Which of 14 crystals that contain molybdenum comes to a maximum zone-centre phonon frequency without LO shift of 338 cm⁻¹, give or take 9 cm⁻¹? To find out, PBE calculations in GPAW 26.7.0 are run for one candidate at a time. The following table gives, for each candidate, the volume per atom obtained in earlier calculations.

```
candidate          volume per atom (Å³)
Ti2AlMo (Heusler)                 16.03
WMoSi4 (P4/nmm)                   13.66
TaW2Mo (P4/mmm)                   16.47
TaMo2 (CdI2 type)                 16.51
WMoSiC (Pmm2)                     13.01
MoP (I4_1md)                      14.59
WMo (CsCl type)                   15.93
NbMo2 (CdI2 type)                 16.42
TiMo2 (CdI2 type)                 15.85
TiRu2Mo (P4/mmm)                  14.71
AlMo3 (Pm-3n)                     15.31
TaWMo2 (Heusler)                  16.35
NbMo (P4/mmm)                     17.17
TaMo (Cmmm)                       16.89
```

Earlier results for crystals that contain molybdenum show that those with a larger volume per atom mostly have a lower maximum zone-centre phonon frequency without LO shift, and this guides the choice of candidates.

The first candidate is TaMo2, with a calculated maximum zone-centre phonon frequency without LO shift of 223 cm⁻¹. Since the result lies below the target, the next candidate should have a smaller volume per atom. The crystal AlMo3, with 15.31 Å³, gives 342 cm⁻¹. With this the result falls inside the tolerance, which identifies the crystal that was looked for.